Which biaxial strain in the (10-10) plane gives ZnS (P6_3mc) a strain normal to the plane of 0.936 %, within 0.200 %? This is determined with PBEsol in GPAW. No settings other than -2, -1, +1 and +2 % are available for runs.

A first run at -2 % yields 1.752 %. The current value is too high. It is known that a crystal that is stretched in a plane usually gets thinner across it. The next setting is therefore +1 %, giving -0.829 %. A linear estimate through the last two results gives about -1.1 %. Nearest available is -1 %: 0.860 %. This meets the target within the tolerance. The search ends after three runs.